We searched for the biaxial strain in the (010) plane at which the density of Ti5Ir6Mo (Pm) equals 13.90 g/cm³ to within 0.02 g/cm³. All runs used PBEsol as implemented in the unnamed plane-wave code. No setting other than -1.5, -0.75, 0, +0.75 and +1.5 % is accessible to the calculations.

The initial run at 0 % resulted in 14.03 g/cm³. So far the result is too high. It is known that stretching a crystal usually lowers its density. The search therefore moves to +1.5 %. There the value is 13.80 g/cm³. Drawing a straight line through the last two results gives about +0.85 % for the target. The closest setting available, +0.75 %, gave 13.91 g/cm³. This lies within the tolerance of the target value. No further runs are needed.